We look for the biaxial strain in the (001) plane that gives SiC7 (P-43m) a volume per atom of 7.487 Å³, to within 0.030 Å³. Each run is a non-SCC DFTB+LJ calculation in DFTB+. Each run must use one of the listed settings. These are -1, 0, +1 and +2 %.

First try: 0 %. This gives 7.285 Å³. Here the result is too low. It is known that stretching a crystal usually gives it more volume. Following this, we try +1 %. It yields 7.409 Å³.

Next comes a linear estimate. The last two runs point to about +1.6 %. At +2 %, the closest setting, the result is 7.534 Å³. The search ends without a match. Settings +1 % and +2 % are neighbours, and 7.487 Å³ falls between their results. Both miss the tolerance. Of the two, +2 % comes closest at 7.534 Å³. Linear interpolation puts the target near +1.6 %.

All runs so far appear in the next table. They are given in the order in which they were made.

| strain (%) | volume per atom (Å³) |
|---|---|
| 0 | 7.285 |
| 1 | 7.409 |
| 2 | 7.534 |